# Effect of share of Mo replaced by Ti on the Debye temperature of MoB2 (P6/mmm)

The aim is the share of Mo replaced by Ti giving MoB2 (P6/mmm) a Debye temperature of 873.31 K, within 20.00 K, found by PBEsol calculations in Quantum ESPRESSO. The runs are restricted to 0, 33.3, 66.7 and 100 %.

At 66.7 % the result is 1073.58 K. The result exceeds the target, and a single run fixes no direction, so a trial at 100 % is made, giving 1233.47 K. A linear estimate places the target at about 25 %. The run at the nearest setting, 33.3 %, yields 877.17 K. This is within the tolerance of the target, and the search ends.